In search of the right share of Ba replaced by Pb: the volume per atom of BaTiO3 (R3m)

Using PBE in GPAW, I looked for the share of Ba replaced by Pb at which the volume per atom of BaTiO3 (R3m) equals 13.284 Å³ to within 0.030 Å³. Only the following settings could be computed: 0, 33.3, 66.7 and 100 %.

The first calculation, at 100 %, comes out at 12.948 Å³. Because I had started at an extreme setting and fallen short, there was only one direction left to go. I moved to 66.7 % and obtained 13.094 Å³. Fitting a straight line to the last two runs points to about 23 %. The nearest setting, 33.3 %, gives 13.265 Å³. That result lies within the tolerance, so three runs were all it took.